At what pressure would the mean nearest-neighbour distance of Li2NbBiSe6 (P4/m) reach 2.6411 Å, within 0.0010 Å? Calculations with PBEsol in VASP 6.6.1 were used to find out. Only a fixed set of settings was available for the simulations: 0, 0.5, 1 and 2 GPa.

Starting at 0 GPa, the calculation returned 2.6472 Å.

The value so far was too high. Since pressure usually brings the atoms closer together, the next run used 0.5 GPa, which gave 2.6408 Å.

That settled it. The result lay within the tolerance, and two runs had been enough.

Between the runs, the precise target of 2.6411 Å corresponded to roughly 0.477 GPa.